# Searching among crystals with the Heusler structure for a given lattice parameter a

Among 9 crystals with the Heusler structure, one with a lattice parameter a of 5.81 Å, within 0.08 Å, is sought. Candidates are calculated one at a time with PBEsol in Quantum ESPRESSO. For all candidates the mean atomic mass is known beforehand:

```json
[
  {"candidate": "TaNbMo2", "mean atomic mass (u)": 116.4},
  {"candidate": "Ba2AuP", "mean atomic mass (u)": 125.7},
  {"candidate": "Cd2AgAu", "mean atomic mass (u)": 132.4},
  {"candidate": "Ba2AuAs", "mean atomic mass (u)": 136.6},
  {"candidate": "Ni2AgSn", "mean atomic mass (u)": 86.0},
  {"candidate": "LiCo2Ge", "mean atomic mass (u)": 49.4},
  {"candidate": "YTlAu2", "mean atomic mass (u)": 171.8},
  {"candidate": "MgZnCd2", "mean atomic mass (u)": 78.6},
  {"candidate": "NiCu2Sn", "mean atomic mass (u)": 76.1}
]
```

In earlier results for crystals with the Heusler structure, mean atomic mass and lattice parameter a mostly rise together, a higher mean atomic mass coming with a larger lattice parameter a. The next candidate is chosen accordingly.

First comes Cd2AgAu, which gives 6.62 Å.

The value is too high, so Ni2AgSn is tried next for its lower mean atomic mass of 86.0 u. It gives 6.08 Å.

By a straight line through the last two points, the target lies at a mean atomic mass near 62.8 u. The closest candidate left, NiCu2Sn at 76.1 u, yields 5.97 Å.

A linear estimate from the last two results points to a mean atomic mass of about 61.7 u. The nearest remaining candidate is LiCo2Ge, at 49.4 u, which gives 5.52 Å.

No untried candidate has a mean atomic mass between 49.4 u and 76.1 u, the range indicated by the results and the search rule. The search therefore ends without a hit. Of the crystals tried, NiCu2Sn came closest, at 5.97 Å.